### Biaxial strain in the (10-10) plane required for a target strain normal to the plane in BaAu2 (P6/mmm)

The task is to find the biaxial strain in the (10-10) plane at which the strain normal to the plane of BaAu2 (P6/mmm) reaches 1.1 %, within 0.1 %. This is determined by calculations with PBEsol in the unnamed plane-wave code. Only the settings -1, -0.5, +0.5 and +1 % can be run.

A first calculation at +1 % yields -1.1 %.

The last value is too low. Because a crystal that is stretched in a plane usually gets thinner across it, the search moves to +0.5 %. The result there is -0.5 %.

A straight line through the last two runs reaches the target at about -0.83 %. The nearest available setting is -1 %, which gives 1.1 %.

The result is within the tolerance, so no further runs are needed. Total: three runs.